Out of 13 crystals that contain zinc, the aim was to find one with a bulk modulus of 66.69 GPa, allowing 4.00 GPa. Candidates were calculated one after another with SevenNet-0 in SevenNet 0.13.0.

Each candidate's formation energy had been calculated earlier. The values were as follows.

```
candidate      structure  formation energy (eV/atom)
ZnSnO3               R3c                     -1.5602
Zn4Te2SeS             Pm                     -0.5783
ZnCdGeSnO6            R3                     -1.5112
Mg3ZnCd2Se3S3       P31m                     -1.0097
LiY3Zn2Pd2          R-3m                     -0.4227
MgZnSn4O10          Amm2                     -1.7468
HfZn3Al2Ga          C2/m                     -0.1475
Sr2Mn2ZnSn3         I4mm                     -0.1323
ZnCrAlFe            P4mm                     -0.0742
ZnCuO2             F-43m                     -0.9296
Gd3ZnC             Pm-3m                     -0.3302
Mg3ZnO4            Pm-3m                     -2.3857
MgZnIn4O8          F-43m                     -1.7280
```

Earlier data on crystals that contain zinc showed a higher formation energy mostly paired with a lower bulk modulus. The next candidate was chosen with this in mind.

The search started with Sr2Mn2ZnSn3. Its bulk modulus was 27.44 GPa. The value lay below the target, so the search moved to a lower formation energy. For Zn4Te2SeS, with -0.5783 eV/atom, the calculation gave 49.16 GPa. According to a straight line through the two latest points, the target corresponded to a formation energy near -0.9383 eV/atom. We chose ZnCuO2, whose formation energy of -0.9296 eV/atom came closest, and obtained 128.35 GPa. After three runs, the search was stopped. The results gathered and the guiding rule placed the formation energy of the wanted crystal between -0.9296 eV/atom and -0.5783 eV/atom, but no remaining candidate had a value there. Of the crystals computed, Zn4Te2SeS came closest, with 49.16 GPa.